**Searching crystals of space group C2 for a target density**

Aim of this experiment: find, among 10 crystals of space group C2, one with a density of 5.57 g/cm³ (tolerance 0.10 g/cm³). Method: PBEsol in Quantum ESPRESSO 7.5, one candidate after the other. For every candidate, the mean atomic mass is known beforehand. It is given in the following table.

```
candidate,mean atomic mass (u)
Hf5TiMo2N4,99.02
CdHg2S3,101.63
In2CuAuTe2Se2,112.91
Al8Cu3Ir,49.89
Si4C,24.87
CdHg2Te3,149.40
InCuH2O2,35.40
La4SeSO12,47.70
In5CuTe8,118.46
CdHg2Se3,125.08
```

For crystals of space group C2, earlier results indicate that the density is mostly higher when the mean atomic mass is higher. The next candidate is chosen with this in mind. Run 1: InCuH2O2, which gives 5.22 g/cm³. Too low. The next candidate should have a higher mean atomic mass, so we take Al8Cu3Ir, whose mean atomic mass is 49.89 u. Result: 5.63 g/cm³. This value matches the target of 5.57 g/cm³, so the crystal is the one sought, and we stop here.